Using r2SCAN in VASP 6.6.1, we look for the biaxial strain in the (001) plane at which AlGaIn2P4 (P-4m2) has a mean nearest-neighbour distance of 2.4333 Å, give or take 0.0009 Å. The settings we can compute are limited to -1, -0.5, 0, +0.5 and +1 %.

At 0 %, the first run gives 2.4245 Å. So far the result is too low. We know that stretching a crystal usually moves its atoms apart, and that points the search toward +0.5 %. The run with +0.5 % gave 2.4287 Å. Drawing a straight line through the last two results puts the target at about +1.05 %. We run at +1 %, the closest setting available, and get 2.4330 Å. This meets the target of 2.4333 Å within the tolerance, so no further runs are needed.